The pressure at which SrO (rock salt) attains a given lattice parameter a

The task is to find the pressure that brings the lattice parameter a of SrO (rock salt) to 5.0735 Å, within 0.0050 Å, with PBE calculations in SIESTA. No settings other than 0, 2, 4, 6 and 8 GPa were accessible to the calculations.

The first run, at 6 GPa, gives 5.0904 Å.

It is known that pressure usually shortens the lattice parameters. As the current value is too high, the next run uses 8 GPa and gives 5.0636 Å.

Between the neighbouring settings 6 GPa and 8 GPa the value passes through the target of 5.0735 Å, but neither result is within the tolerance. Of the two, 8 GPa comes closest, with 5.0636 Å. Interpolating linearly, the target would be reached near 7.3 GPa.